The aim is to locate the thickness of a hydrogen-capped film with (11-20) faces for which the minimum direct gap of SnC (wurtzite) comes to 2.61 eV within 0.06 eV, using PBEsol in VASP. Runs are only possible at 5.3, 7.1, 8.9 and 10.7 Å, so the answer has to come from one of those settings.

At 5.3 Å, the first result is 3.14 eV. The first run used the setting at the very end of the range, and its result was too high, so the search continued with the settings on the only side left, beginning with 8.9 Å. It gave 2.18 eV. With the target bracketed by 5.3 Å and 8.9 Å, a run at 7.1 Å between them comes out at 2.57 eV. The result is within the tolerance, which ends the search after three runs.